To find the biaxial strain in the (110) plane that gives ZrHfNbN3 (I4mm) a strain normal to the plane of -0.407 % (within 0.070 %), I ran a series of PBEsol calculations in VASP 6.6.1. Runs can be set up at -2, -1, +1 and +2 %, but not at any setting other than these.

A first run at -1 % comes out at 0.360 %. The value so far is too high. Since a crystal that is stretched in a plane usually gets thinner across it, the next setting to try is +1 %, which gives -0.364 %. That counts as a match for the target, and the search is finished after two runs.